Runs with PBE+D3(BJ) in VASP are used to pin down the biaxial strain in the (0001) plane at which the strain normal to the plane of Ga4Se3S (P3m1) equals -1.230 %, to within 0.100 %. Worth bearing in mind that runs are limited to -2, -1, +1 and +2 %.

A first calculation at -2 % comes out at 1.179 %.

Current result too high. Physically, a crystal that is stretched in a plane usually gets thinner across it. That points towards -1 %, which returns 0.590 %.

By a linear estimate the target sits at about +2.1 %, so the next run is at the nearest available setting, +2 %. Result: -1.242 %.

This meets the target of -1.230 % to within the tolerance, and the search ends.

Full list of runs, earliest at the top:

| strain (%) | normal strain (%) |
|---|---|
| -2 | 1.179 |
| -1 | 0.590 |
| 2 | -1.242 |